## Finding the biaxial strain in the (001) plane that gives MgZnHgTe3 (Imm2) a target volume per atom

The goal is the biaxial strain in the (001) plane that brings the volume per atom of MgZnHgTe3 (Imm2) to 31.760 Å³, within 0.040 Å³. We calculate with SevenNet-l3i5+D3(BJ) in SevenNet 0.13.0. The data set contains runs at -2, -1, 0, +1 and +2 % only.

Starting at 0 %, the calculation gives 32.148 Å³.

Because the value is too high and stretching a crystal usually gives it more volume, the search chooses -1 % next. That run returns 31.954 Å³.

The last two runs, joined by a straight line, point to about -2.0 %. The closest available setting, -2 %, gives 31.738 Å³.

This lies within the tolerance, so the search stops.

The table below gives each run in the sequence in which it took place.

```
strain (%),volume per atom (Å³)
0,32.148
-1,31.954
-2,31.738
```